Finding a crystal with a target density among crystals of two elements

Among 10 crystals of two elements, we look for a density of 3.61 g/cm³, within 0.08 g/cm³, by computing one candidate at a time with GFN1-xTB in tblite. The table below lists the mean atomic mass, which we know in advance for all candidates.

| candidate | structure | mean atomic mass (u) |
|---|---|---|
| SiGe2 | C2/m | 58 |
| Ge5Sn7 | Pmm2 | 100 |
| SiSn | zinc blende | 73 |
| AlAs | Pa-3 | 51 |
| Ge4C | I-4m2 | 61 |
| GeSn | zinc blende | 96 |
| Si2Ge | P-3m1 | 43 |
| SiGe | P-3m1 | 50 |
| TiN | rock salt | 31 |
| Si7Sn5 | Cm | 66 |

We select candidates using earlier results for crystals of two elements, in which a higher mean atomic mass mostly accompanies a higher density.

The first candidate is GeSn, whose density comes out at 5.62 g/cm³.

The value exceeds the target. We therefore choose Si2Ge, whose mean atomic mass is lower at 43 u, and obtain 3.14 g/cm³.

From a straight line through the two most recent results, the target corresponds to a mean atomic mass of about 53 u. The closest remaining crystal is AlAs (51 u), with a result of 4.36 g/cm³.

A linear estimate from the last two results places the target near a mean atomic mass of 46 u. The nearest remaining candidate, SiGe with 50 u, yields 3.62 g/cm³.

The search ends with SiGe, whose value of 3.62 g/cm³ matches 3.61 g/cm³ within the tolerance.